Screening crystals that contain yttrium for a target band gap

This search looks for a band gap of 2.43 eV, within 0.20 eV, among 12 crystals that contain yttrium. Each candidate is calculated in turn, using PBE in Quantum ESPRESSO. Below is the formation energy for each candidate. These values come from earlier calculations.

| candidate | formation energy (eV/atom) |
|---|---|
| Y6ScInN8 (R-3m) | -1.48 |
| Y2AlSi2 (Immm) | -0.75 |
| YSc2Al3N6 (C2/m) | -1.24 |
| La3YN4 (Pm-3m) | -1.35 |
| LiYF4 (R-3m) | -3.61 |
| Y2Ge2O7 (Fd-3m) | -2.57 |
| YIr2ReSi2 (Cmmm) | -0.65 |
| BaCaYAsO6 (F-43m) | -2.49 |
| YMnO3 (P6_3/mmc) | -2.66 |
| Y2O3 (C2/m) | -3.55 |
| Na2YAuI6 (Fm-3m) | -0.98 |
| LaYTi2O6 (P4/mmm) | -3.06 |

The choice follows a trend seen in earlier results for crystals that contain yttrium. When the formation energy is higher, the band gap is mostly smaller.

We start with Y2AlSi2. It gives 0.00 eV. The result is below the target. Next is BaCaYAsO6, whose formation energy is lower, at -2.49 eV/atom. It gives 3.50 eV. Too high. We pick a candidate with a higher formation energy, Y6ScInN8 (-1.48 eV/atom). The result is 0.45 eV. The search ends without a match. Based on the results so far and the search rule, the wanted crystal should have a formation energy between -2.49 eV/atom and -1.48 eV/atom. No untried candidate has a formation energy in that range. The closest result was for BaCaYAsO6, with 3.50 eV.